Using PBE in VASP 6.6.1, the biaxial strain in the (100) plane was adjusted from run to run to bring the mean nearest-neighbour distance of Sr2HfO4 (I4/mmm) to 2.1921 Å, within 0.0020 Å. The available settings are limited to -1.6, -0.8, 0, +0.8 and +1.6 %.

Starting at 0 %, the value obtained is 2.1730 Å. The current value is too low, and stretching a crystal usually moves its atoms apart. The search therefore continued with +0.8 %, which produced 2.1827 Å. On a straight-line estimate the target falls at about +1.58 %, so the next run is at the nearest setting, +1.6 %. It gives 2.1927 Å. As this is close enough to the target of 2.1921 Å, no further runs were needed.